Setting the density of BaTiO3 (cubic perovskite) by variation of share of Ti replaced by Zr

Target for this series: a density of 6.14 g/cm³ for BaTiO3 (cubic perovskite), within 0.01 g/cm³, by adjusting the share of Ti replaced by Zr. Calculations are done with PET-MAD-S 1.6+D3(BJ) in UPET. Only the settings 0, 25, 50, 75 and 100 % were available for the calculations.

The first run, at 50 %, gave 6.20 g/cm³.

The value exceeds the target, and one run alone does not indicate the direction. A second run at 25 % gave 6.17 g/cm³.

The target was approached but not reached. The next run was therefore made further along, at 0 %, and it gave 6.14 g/cm³.

The target is thus met within the tolerance, and the search concludes.